Our question: which of 10 crystals that contain aluminium has a minimum direct gap of 4.72 eV, within 0.20 eV? We calculate the minimum direct gap for one candidate at a time, with HSE06@PBE in GPAW 26.7.0. A note on structures. These were relaxed with PBEsol before the calculations here.

We already know the mean atomic mass for every candidate. Here it is:

| candidate | mean atomic mass (u) |
|---|---|
| Al3Ga3AsP5 (P3m1) | 43.33 |
| AlCl3 (R-3c) | 33.33 |
| AlN (P6_3/mmc) | 20.49 |
| YAlO3 (I4/mcm) | 32.78 |
| YAl2GaO6 (R32) | 30.86 |
| Al3InAs4 (Cm) | 61.93 |
| AlB2As3 (I-4m2) | 45.56 |
| Al2Si2O7 (C2/c) | 20.19 |
| AlIn2SbP2 (Imm2) | 73.39 |
| ZnAl2Se4 (I-4) | 62.18 |

For crystals that contain aluminium, past results show a trend. When the mean atomic mass is higher, the minimum direct gap is mostly smaller. We let this guide the search.

We start with AlB2As3. The result is 1.38 eV.

With the result below the target, the search moved to Al2Si2O7, whose mean atomic mass is lower at 20.19 u, and obtained 7.11 eV.

A linear estimate gives a mean atomic mass of about 30.77 u. We choose YAl2GaO6, whose mean atomic mass of 30.86 u is the closest remaining. The calculation gives 4.39 eV.

Since the value is too low, a crystal with a lower mean atomic mass is chosen next. This is AlN, with 20.49 u, and it gives 4.70 eV.

We have found the crystal we were looking for. The search is over.